# A search through crystals of space group R-3m that contain copper for a wanted density of states near the Fermi level

To find the crystal among 8 crystals of space group R-3m that contain copper whose density of states near the Fermi level is 0.915 states/eV per atom, within 0.020 states/eV per atom, the candidates were calculated one by one with FLEUR MaX-R8.1 at the WC level. These calculations start from crystal structures which had been relaxed with PBE beforehand. For each candidate, the mean atomic mass is already known, as shown in the table below.

```
candidate  mean atomic mass (u)
TiCu                       55.7
TaCu                      122.2
Cu3Pd3Sn2                  93.4
MgCu4O5                    35.8
Fe4Ni2Cu                   57.8
CuPt                      129.3
NbCu                       78.2
NiCu                       61.1
```

Earlier results for crystals of space group R-3m that contain copper show that those with a higher mean atomic mass mostly have a lower density of states near the Fermi level, and this trend was used to guide the choice of candidates.

Starting with CuPt, the density of states near the Fermi level comes out as 0.440 states/eV per atom. The result is too low, which points to a lower mean atomic mass. The next candidate is therefore NbCu, with a mean atomic mass of 78.2 u, and it gives 0.893 states/eV per atom. The value is below the target, so the search moves to a candidate with a lower mean atomic mass. This is NiCu, whose mean atomic mass is 61.1 u, and it gives 0.911 states/eV per atom. Since this result lies within the tolerance, this crystal is the one being looked for, and the search was complete after three runs.